The task is to find, among 10 point defects in crystals that contain boron, one with a maximum gap near the Fermi level of 0.93 eV within 0.10 eV. Candidates are calculated one after another using PBEsol in GPAW. For each candidate the distance to the site's neighbours is known from earlier work, and the values are shown below.

| candidate | crystal structure | defect | mean distance to neighbours (Å) |
|---|---|---|---|
| BAs | zinc blende | Sb-doped, cell of 32 atoms | 2.2016 |
| BPO4 | I-4 | Si-doped, cell of 30 atoms | 1.6303 |
| GeB12C2 | Cm | Hg-doped, cell of 30 atoms | 2.3026 |
| AlBN2 | P-4m2 | Ge-doped, −1% biaxial strain in the (001) plane, cell of 32 atoms | 1.8538 |
| GePbB2O6 | R-3 | Zn-doped, cell of 40 atoms | 1.9298 |
| Al3BAs4 | Amm2 | Si-doped, cell of 32 atoms | 2.4830 |
| AlBO3 | R-3c | Ni-doped, cell of 40 atoms | 1.9612 |
| Al2B3P5 | Cm | Ge-doped, cell of 30 atoms | 2.3300 |
| Li3BS3 | Pnma | Ge-doped, cell of 28 atoms | 2.2423 |
| Al2BAs3 | P3m1 | P-doped, cell of 24 atoms | 1.9714 |

To guide the choice, we rely on earlier results for point defects in crystals that contain boron: where the distance to the site's neighbours is larger, the maximum gap near the Fermi level is mostly smaller.

The search begins with Ni-doped AlBO3, for which the result is 3.85 eV.

The value lies above the target, and the next choice is therefore Hg-doped GeB12C2, with a larger distance to the site's neighbours of 2.3026 Å. Its result is 0.87 eV.

That is within the tolerance, so the search ends here after two runs.